### Choice of biaxial strain in the (0001) plane for a set band gap of ScAlGa2O6 (R3)

Which biaxial strain in the (0001) plane gives ScAlGa2O6 (R3) a band gap of 6.832 eV? The tolerance is 0.020 eV. Runs with PBEsol0 in VASP settle this. The crystal structures had been relaxed beforehand with PBEsol. Runs are available only at the following settings: -3, -2, -1 and 0 %.

The search starts at 0 %. The value there is 6.650 eV. The opening run used the extreme setting at one end. Its value lay below the target. The remaining candidates all lie on one side of it. Of these, -2 % comes next. It yields 6.986 eV.

A straight line through the two latest points reaches the target at roughly -1.1 %. The setting -1 % comes closest. The run there gives 6.835 eV. The tolerance is met. The search is complete after three runs.